We determine the strain along [010] under uniaxial stress for which the volume per atom of Zr2Hf3N5 (R-3m) equals 11.45 Å³ within 0.02 Å³, and we do so by running LDA calculations in SIESTA. For this question, the available settings are -3, -1.5, 0, +1.5 and +3 %, and we cannot compute any values in between.

The first run, at 0 %, gives 11.38 Å³. The current value is too low, and stretching a crystal usually gives it more volume. The next setting is therefore +1.5 %. It returns 11.45 Å³. The search stops here, with two runs in total, because this value matches 11.45 Å³ closely enough.